The aim is a lattice parameter a of 3.7716 Å for Be4Te3Se (P-4m2), with a tolerance of 0.0060 Å. The required pressure is located by a series of LDA calculations in GPAW 26.7.0. The settings considered here are restricted to 0, 2, 4 and 6 GPa.

An initial run is made at 6 GPa and results in 3.7590 Å.

It is known that pressure usually shortens the lattice parameters. With the current value too low, the calculation was therefore repeated at 4 GPa, which yielded 3.7873 Å. The search therefore ends without a suitable setting. Although 3.7716 Å is bracketed by the results for 4 GPa and 6 GPa, neither is close enough. 6 GPa comes nearest, giving 3.7590 Å. By linear interpolation, the target would be reached at about 5.1 GPa.